Here is the question. At which pressure does the lattice parameter a of GaCu2Ir (Heusler) reach 5.8086 Å, within 0.0090 Å? We answer it with PET-OMAD-S calculations in UPET. There are runs at 0, 5, 10, 15 and 20 GPa. Those are the only settings we can use.

The first run is at 0 GPa. It gives 5.8826 Å.

The value came out too high. What we know is that pressure usually shortens the lattice parameters. So 10 GPa is the sensible next step. It gives 5.7914 Å.

Between 0 GPa and 10 GPa the value crosses the target. We try 5 GPa in that range and get 5.8341 Å.

The search ends without a match. The results for 5 GPa and 10 GPa lie on either side of 5.8086 Å. These settings are neighbours, and neither is within the tolerance. 10 GPa is closest, with 5.7914 Å. Between them, a straight line crosses the target at about 8.0 GPa.